## On the strain along [100] under uniaxial stress required for a prescribed uniaxial stress of ScNbO4 (Cmmm)

We determine the strain along [100] under uniaxial stress at which the uniaxial stress of ScNbO4 (Cmmm) reaches 6.6 GPa to within 0.7 GPa, using PBEsol calculations performed with VASP 6.6.1. In the present work, only the settings -1.6, -0.8, +0.8 and +1.6 % were accessible to calculation.

We begin at −0.8 %, which gives −3.5 GPa. The current value is too low. As more stretching needs more tensile stress, the appropriate next setting is +1.6 %, for which the calculation returned 6.7 GPa. The value thus meets the target of 6.6 GPa within the stated tolerance, and the search ends here after two runs.